Here is the question. At which thickness of a film with (100) faces does the density of states near the Fermi level of WMoSi2Ge2 (C2/m) reach 1.051 states/eV per atom, within 0.030 states/eV per atom? We answer it with BLYP calculations in SIESTA. The structures were relaxed beforehand. That was done with PBE. Nothing between the listed points is computed. The available settings are 4, 8.1, 12.1 and 16.2 Å.

The search begins at 8.1 Å, which gives 0.617 states/eV per atom. That is too low. One run does not tell us which way to go, so we try 16.2 Å. It gives 0.452 states/eV per atom.

We moved away from the target. Turning around, we run at 4 Å and get 1.064 states/eV per atom. The target of 1.051 states/eV per atom is met. The setting is 4 Å, with 1.064 states/eV per atom.